Find the thickness of a film with (0001) faces for which the minimum direct gap of SiO2 (P3_121) is 3.845 eV, to within 0.010 eV. The minimum direct gap comes from PBEsol calculations in VASP 6.6.1. The available settings are 5.5, 9.1, 12.7 and 16.4 Å. There are no runs at any other setting.

We start at 5.5 Å. That gives 3.606 eV.

Too low at an extreme setting means the search can only move one way. The next run uses 12.7 Å and returns 3.812 eV.

The last step helped but fell short, so 16.4 Å next. It gives 3.848 eV.

That meets the target of 3.845 eV within the tolerance, which ends the search.